A search of crystals that contain calcium for a target isotopically pure lattice thermal conductivity at 300 K

Our question is which of 15 crystals that contain calcium has an isotopically pure lattice thermal conductivity at 300 K equal to 3.2 W/(m K), within a tolerance of 0.4 W/(m K). We answer it by calculating one candidate at a time, with PBEsol in VASP 6.6.1. For each candidate, the transverse speed of sound is known from earlier calculations and is shown below.

| candidate | structure | transverse speed of sound (km/s) |
|---|---|---|
| Ca2ZnN2 | I4/mmm | 3.622 |
| CaTi2PbO6 | Pmm2 | 2.447 |
| Ca3AsCl3 | Pm-3m | 3.159 |
| SrCaS2 | P4/mmm | 3.408 |
| SrCa3O4 | Pm-3m | 4.337 |
| Ca3BiN | Pm-3m | 3.185 |
| CaAlPO | P6_3mc | 4.157 |
| CaHgF4 | P4/nmm | 2.057 |
| BaCa2Sb2 | P-3m1 | 2.070 |
| CaBe2As2 | P-3m1 | 3.483 |
| Ca2PBr | R-3m | 2.796 |
| CaMg2P2 | P-3m1 | 4.289 |
| Ca2AsBr | R-3m | 2.441 |
| CaHgF4 | P4/mmm | 2.075 |
| CaMg3S4 | Pm-3m | 4.304 |

Within crystals that contain calcium, earlier results show that the isotopically pure lattice thermal conductivity at 300 K is mostly higher when the transverse speed of sound is higher. This observation guides the choice that follows.

Our starting candidate is Ca2ZnN2, whose isotopically pure lattice thermal conductivity at 300 K is found to be 12.0 W/(m K). This is too high, so we next choose a crystal with a lower transverse speed of sound: CaTi2PbO6, whose transverse speed of sound is 2.447 km/s. It gives 3.1 W/(m K). With this result we have found the crystal we were looking for, and no further candidates need to be examined.